We set out to find which share of Si replaced by Ge gives Si2N2O (Cmc2_1) a density of 3.18 g/cm³, within 0.08 g/cm³, by calculating with PBE in Quantum ESPRESSO. Any answer has to come from a short list, since runs are available at 0, 25, 50, 75 and 100 % and nowhere in between.

The opening run is made at 50 % and returns 3.64 g/cm³. This is above the target, but one run alone cannot say in which direction to move. A second run at 100 % gives 4.40 g/cm³. A linear estimate from the last two runs points to roughly 20 %, so the next run is at 25 %, the nearest available, giving 3.21 g/cm³. Close enough to the target of 3.18 g/cm³, that result ends the search.